## Screening films with (100) faces for a target work function

Problem: which of 15 films with (100) faces has a work function of 4.20 eV, within 0.06 eV? The work function is calculated for one candidate at a time with r2SCAN in the unnamed code. From earlier calculations we already have the mean nearest-neighbour distance for every candidate:

| candidate | crystal structure | film | mean nearest-neighbour distance (Å) |
|---|---|---|---|
| Ta6Nb(100) | C2/m | 10.3 Å | 2.76 |
| LaMg2Zn2(100) | – | 9 Å, La at the surface | 2.73 |
| YPd2Ge2(100) | I4/mmm | 8.4 Å | 2.57 |
| ThOsSi3(100) | I4mm | 12.6 Å | 2.50 |
| BaPtSi3(100) | I4mm | 4.4 Å | 2.62 |
| Ca2CuCl2O2(100) | I4/mmm | 5.7 Å | 2.30 |
| LaMg4ScZn4(100) | – | 9 Å, Sc at the surface | 2.69 |
| ThPt2B2C(100) | I4/mmm | 5.7 Å | 1.91 |
| Hf2TiN3(100) | P2_1/m | 5.4 Å | 2.01 |
| ThAu2Si2(100) | I4/mmm | 4.3 Å | 2.61 |
| Al4CoNiRu2(100) | I4/mmm | 8.3 Å | 2.47 |
| RuB2(100) | Pmmn | 14.3 Å | 1.91 |
| LaYMg4Zn4(100) | – | 9 Å, Y at the surface | 2.72 |
| Ni2PtRu3(100) | Pmma | 3.7 Å | 2.44 |
| Nb8Sn(100) | I4/mmm | 9.8 Å | 2.73 |

Earlier results for films with (100) faces show that those with a larger mean nearest-neighbour distance mostly have a smaller work function. This guides the choice of the next candidate.

Starting with LaMg2Zn2(100), the calculation gives a work function of 3.33 eV. Too low, then. Next is Ca2CuCl2O2(100), whose mean nearest-neighbour distance of 2.30 Å is smaller, and it yields 4.78 eV. A straight line through the last two results puts the target at a mean nearest-neighbour distance of about 2.47 Å. Of the remaining candidates, Al4CoNiRu2(100) (2.47 Å) comes nearest and gives 4.84 eV. Contrary to expectation, Al4CoNiRu2(100) takes us further from the target, a sign that mean nearest-neighbour distance is not all that counts. We continue searching. To bring the value down, LaYMg4Zn4(100) is calculated (mean nearest-neighbour distance 2.72 Å, larger): 3.55 eV. To bring the value up, the next candidate has a smaller mean nearest-neighbour distance: ThOsSi3(100) (2.50 Å). It returns 4.17 eV. This is the crystal we were looking for, so the search ends.